Using r2SCAN+D3(BJ) in the unnamed plane-wave code, I looked for the biaxial strain in the (010) plane that brings the in-plane stress of Te2H3C4NO (P-1) to 0.540 GPa, to within 0.070 GPa. I should say that runs are possible at -3, -1.5, +1.5 and +3 % and at nothing in between.

The first run, at +1.5 %, gave 0.338 GPa.

The value so far is too low. Since more stretching needs more tensile stress, the next setting belongs on the side that corrects this, so I tried +3 %, which gives 0.509 GPa. This result is close enough to 0.540 GPa, so no further runs are needed. The search took two runs in total.